For CoPt2Rh (C2/m), we look for the strain along [001] under uniaxial stress that brings the density to 16.540 g/cm³, within 0.010 g/cm³. Each setting is calculated with PBEsol, using the unnamed code. The available settings are -2, -1, 0, +1 and +2 %. Runs at other values are not possible.

A first calculation at +1 % gives 16.605 g/cm³.

So far the result is too high. From physics we know that stretching a crystal usually lowers its density. Following that, the next run is at +2 %, which gives 16.535 g/cm³.

This is within the tolerance, so the search stops here.

Exactly 16.540 g/cm³ would correspond to about +1.93 %, interpolated between the runs.